For MgCd2S3 (P6_3mc), the aim is to find the pressure at which the volume per atom comes to 22.331 Å³ within 0.090 Å³. Calculations with LDA, carried out in CP2K, settle the matter. Only the settings 0, 1.5, 3, 4.5 and 6 GPa are open to calculation, which means that the value in question has to be located within this fixed set.

Starting at 0 GPa, one obtains 23.784 Å³. It is known that pressure lowers the volume per atom. With the current value too high, this fixes the side on which the search must continue, and the run with 1.5 GPa returned 23.243 Å³. The last two runs, joined by a straight line, suggest that the target is reached at about 4.0 GPa. We therefore take 4.5 GPa, the nearest setting, and obtain 22.319 Å³. The result falls within the tolerance of the target, and the search is complete after three runs.